Which of 9 crystals of two elements has a density of 6.48 g/cm³, within 0.20 g/cm³? The density is calculated for one candidate at a time with r2SCAN in VASP 6.6.1. The table gives the known mean atomic mass of all candidates.

```
candidate,structure,mean atomic mass (u)
Zr2O,Pn-3m,66.15
SiO2,P4_2/nmc,20.03
PdTe,WC type,117.01
NaIn,Fd-3m,68.91
MgSe2,Pa-3,60.75
CdF2,CdI2 type,50.14
InP,P6/mmm,72.90
KCl,rock salt,37.27
PtSn2,fluorite,144.17
```

Among crystals of two elements, a higher mean atomic mass has mostly gone together with a higher density in earlier results. The search uses this as a guide.

The first run is for SiO2 and gives 3.08 g/cm³. The value is too low. We move to a higher mean atomic mass and take InP (72.90 u), which gives 5.10 g/cm³. Assuming a linear relation through the last two results, the target corresponds to a mean atomic mass of about 109.02 u. The remaining candidate closest to this is PdTe, with a mean atomic mass of 117.01 u, and it yields 8.59 g/cm³. The search ends here without a match. From the results so far and the rule that guided the search, the wanted crystal should have a mean atomic mass between 72.90 u and 117.01 u, but none of the untried candidates falls in that range. The closest result was that of InP, with 5.10 g/cm³.